The task is to find the pressure at which TiTaRu2 (P4/mmm) has a maximum zone-centre phonon frequency without LO shift of 280.5 cm⁻¹. A deviation of 0.7 cm⁻¹ is allowed. Each run is a calculation with PBEsol, done in SIESTA. The runs can be done at 0, 2, 4 and 8 GPa. No other settings are possible.

First, a run at 0 GPa. This gives 278.4 cm⁻¹.

Since the first run sits at the end of the range and gives a value that is too low, only one direction is open. We try 2 GPa. This gives 280.3 cm⁻¹.

The result lies within the tolerance. We are done after two runs.